Candidate by candidate, PBE0 calculations in VASP test 10 crystals that contain tellurium for a minimum direct gap within 0.060 eV of 1.048 eV.

From earlier calculations, the volume per atom of each candidate is known. The values are as follows.

```
candidate           volume per atom (Å³)
Cu2HgGeTe4 (I-42m)                 28.66
AlCd2AgTe4 (I-42m)                 32.97
ZnTe (P6_422)                      25.97
AlCd2AuTe4 (I-42m)                 32.51
LiAlCd2Te4 (I-42m)                 32.56
Pb4TeSe3 (Cmmm)                    30.53
MgSnPbTe3 (P3m1)                   30.95
Cu2HgSnTe4 (I-42m)                 30.30
AlCd2CuTe4 (I-42m)                 31.26
NaAlCd2Te4 (I-42m)                 34.75
```

In earlier results for crystals that contain tellurium, candidates whose volume per atom is larger mostly have a minimum direct gap that is larger. This guides which one the search tries.

NaAlCd2Te4 goes first, with a minimum direct gap of 2.607 eV. That is too high, so we pick a crystal with a smaller volume per atom: Cu2HgGeTe4, with 28.66 Å³. It gives 1.015 eV. With that, the search finds its crystal and ends.